## The basal-plane product of resistivity and mean free path across crystals that contain carbon and the search for a target value

The task is to find, among 14 crystals that contain carbon, a crystal whose basal-plane product of resistivity and mean free path is 10.44 ×10⁻¹⁶ Ω m², within 0.50 ×10⁻¹⁶ Ω m². Each candidate is calculated in turn with r2SCAN as implemented in the unnamed code.

For each candidate, the volume per atom from earlier calculations is given in the table below.

| candidate | structure | volume per atom (Å³) |
|---|---|---|
| LaC2 | I4/mmm | 17.129 |
| ReC2 | P6_3/mmc | 9.674 |
| Zr3C2 | P-3m1 | 15.739 |
| Zr2TiC3 | P-3m1 | 12.112 |
| Nb2AlC | R3m | 14.548 |
| VWPC | R3m | 12.081 |
| Zr2NbCN2 | I4mm | 11.913 |
| Hf2TaC3 | I4/mmm | 11.964 |
| Zr2TaC3 | P-3m1 | 12.338 |
| ZrVC2 | P4/mmm | 11.097 |
| Ta2NbCN2 | P3m1 | 11.009 |
| TaMoCN | R3m | 10.826 |
| Ti2TaC3 | P-3m1 | 10.486 |
| Mo2SiC | P-6m2 | 12.478 |

Earlier results for crystals that contain carbon show that those with a larger volume per atom mostly have a larger basal-plane product of resistivity and mean free path. This tendency guides the choice among the candidates.

Starting with Zr2NbCN2, we obtain a basal-plane product of resistivity and mean free path of 7.06 ×10⁻¹⁶ Ω m².

This is too low, so a crystal with a larger volume per atom comes next: Mo2SiC, whose volume per atom is 12.478 Å³. It gives 19.36 ×10⁻¹⁶ Ω m².

From the last two results, a linear estimate suggests a volume per atom of about 12.068 Å³. We therefore calculate VWPC, whose volume per atom of 12.081 Å³ is the closest left, and obtain 10.67 ×10⁻¹⁶ Ω m².

The search thus ends with this crystal, which meets the target within the tolerance.